# Screening crystals of space group P-6m2 for a specified density

The search covers 10 crystals of space group P-6m2, of which one with a density of 7.749 g/cm³, to within 0.300 g/cm³, is required. Each candidate is calculated individually with RPBE in VASP 6.6.1. For each candidate, the mean atomic mass is already available and is listed below.

| candidate | mean atomic mass (u) |
|---|---|
| TaMoN2 | 76 |
| LaZnAg | 104 |
| TiAlW | 86 |
| TaVC2 | 64 |
| AlGaPN | 35 |
| HfMoN2 | 76 |
| VMoN2 | 44 |
| AlGaAsN | 46 |
| HfNb3 | 114 |
| Na2AlBC2 | 18 |

In earlier results for crystals of space group P-6m2, the mean atomic mass and the density mostly rise together, those with a higher mean atomic mass having a higher density. This serves as a guide to the choice.

The first calculation, for TiAlW, gives a density of 8.780 g/cm³. Being too high, this value points to a crystal with a lower mean atomic mass. HfMoN2, with 76 u, is calculated next and gives 11.380 g/cm³. The outcome for HfMoN2 runs against the guiding tendency and takes the value further from the target. The mean atomic mass is therefore an imperfect guide, and the search goes on. To lower the result, the search moves to a lower mean atomic mass, selecting VMoN2 (44 u). The value obtained is 7.616 g/cm³. This crystal is therefore the one sought, and the search ends.